The task is to find which of 11 crystals that contain yttrium has a formation energy of -0.92 eV/atom, within 0.03 eV/atom. The formation energy is calculated for one candidate at a time with LDA in GPAW 26.7.0.

Values of volume per atom for the candidates, as obtained in earlier calculations, are collected below.

| candidate | volume per atom (Å³) |
|---|---|
| Y2TlAg (Heusler) | 23.7 |
| YTaO4 (P2/c) | 11.7 |
| Y6GaPbBC (P4mm) | 22.6 |
| YB2 (P6/mmm) | 11.5 |
| YCu2Ge2 (I4/mmm) | 15.9 |
| YTiGa (P4/nmm) | 20.2 |
| YGaN2 (I-42d) | 12.8 |
| YZn (CsCl type) | 20.9 |
| YZnAgP2 (P3m1) | 18.1 |
| YPt2Sn (Heusler) | 18.5 |
| YAg2Sn (Heusler) | 19.9 |

Earlier results for crystals that contain yttrium show that those with a larger volume per atom mostly have a higher formation energy. This guides the choice of candidates.

YTaO4 is calculated first. Its formation energy is -3.67 eV/atom. The result is too low. The next candidate therefore has a larger volume per atom: Y2TlAg, at 23.7 Å³, which gives -0.46 eV/atom. From the last two results, a linear estimate locates the target at a volume per atom of about 22.0 Å³. Y6GaPbBC, at 22.6 Å³, is the closest candidate left and gives -0.49 eV/atom. With the value too high, the next choice is YZn, whose volume per atom of 20.9 Å³ is smaller. The calculation gives -0.36 eV/atom. Against the rule of thumb, YZn lies further from the target than the previous candidate. The volume per atom is therefore not the only factor, and the search goes on. As the result lies above the target, YPt2Sn is chosen next for its smaller volume per atom of 18.5 Å³. It yields -0.90 eV/atom. The value is within the tolerance of the target, so this is the crystal that was looked for, and five runs were needed.